### Finding the biaxial strain in the (110) plane that gives MoSi2 (I4/mmm) its wanted volume per atom

The aim is to find the biaxial strain in the (110) plane at which MoSi2 (I4/mmm) attains a volume per atom of 13.26 Å³, to within 0.03 Å³. Calculations with MACE-MPA-0 in MACE 0.3.16 provide the answer. Runs are available at -1.5, -0.75, 0, +0.75 and +1.5 % and at no other settings.

The first run, at 0 %, gives 13.57 Å³.
The search now has a value that is too high. Because stretching a crystal usually gives it more volume, it turns to −1.5 %, and this run produces 13.26 Å³.
With this result inside the tolerance, the search concludes.